Which of 10 crystals of space group P2_1/m has a band gap of 1.02 eV, to within 0.10 eV? We calculate the band gap with r2SCAN+rVV10 in VASP, one candidate at a time. The crystal structures used here had been relaxed beforehand with r2SCAN+D3(BJ). For every candidate the mean atomic mass is known beforehand, and we list it below.

| candidate | mean atomic mass (u) |
|---|---|
| SbAsO4 | 43.4 |
| TiTe3 | 107.7 |
| ZnSCl | 44.3 |
| TiSe3 | 71.2 |
| ReMoS4 | 68.4 |
| BiSbTe2Se | 133.0 |
| SnSeS | 76.6 |
| MgSnO2 | 43.8 |
| SbPO4 | 36.1 |
| CdSnO2 | 65.8 |

To choose the next candidate, we use a trend seen in earlier results for crystals of space group P2_1/m: where the mean atomic mass is higher, the band gap is mostly smaller.

1. Starting with SbAsO4, we obtain 3.75 eV.
2. The value lies above the target. Moving to a higher mean atomic mass, we calculate TiTe3, whose mean atomic mass is 107.7 u, and get 0.00 eV.
3. We fall short of the target, so the next candidate is SnSeS, with a lower mean atomic mass of 76.6 u. Its result is 1.04 eV.

That is close enough to the target of 1.02 eV, so this crystal is our answer.